Among 13 crystals that contain magnesium, we want one whose formation energy comes to -0.72 eV/atom, within 0.06 eV/atom. The calculations use PBEsol in VASP 6.6.1, one candidate at a time. We already have the mean atomic mass for all candidates, as listed here:

\begin{tabular}{lrr}
\hline
candidate & structure & mean atomic mass (u) \\
\hline
BaMgAl3 & I-4m2 & 48.52 \\
MgMnGe2N4 & Cm & 35.07 \\
MgZrO3 & P4mm & 32.71 \\
Mg7ZnS8 & Cmmm & 30.75 \\
MgMn2CdO4 & Pm & 38.82 \\
MgHg5Se3S3 & Pm & 113.36 \\
MgZn2Cd2HgO6 & Cm & 56.37 \\
Mg2Zn2SeS3 & R3m & 44.32 \\
MgZnHg2Te4 & Pmm2 & 125.16 \\
MgPb2Se2S & Cmc2\_1 & 104.78 \\
Na4MgCdCl8 & P2/m & 36.59 \\
RbMgBi & P4/nmm & 106.25 \\
SrCaMg4Sb4 & P2/m & 71.20 \\
\hline
\end{tabular}

Earlier results for crystals that contain magnesium show that those with a higher mean atomic mass mostly have a higher formation energy. We use this to guide our choice.

We start with MgZrO3. Its formation energy comes out as -2.87 eV/atom.

Too low. So we look for a higher mean atomic mass and choose MgZnHg2Te4, at 125.16 u. Its result is -0.36 eV/atom.

With a straight line through the last two results, the target should be at a mean atomic mass of about 111.90 u. Nearest to that among the rest is MgHg5Se3S3, at 113.36 u, which gives -0.36 eV/atom.

We are above the target, which points to a lower mean atomic mass. The next candidate is MgPb2Se2S, with a mean atomic mass of 104.78 u, and it gives -0.75 eV/atom.

So this is the crystal we were looking for, and the search stops here after four runs.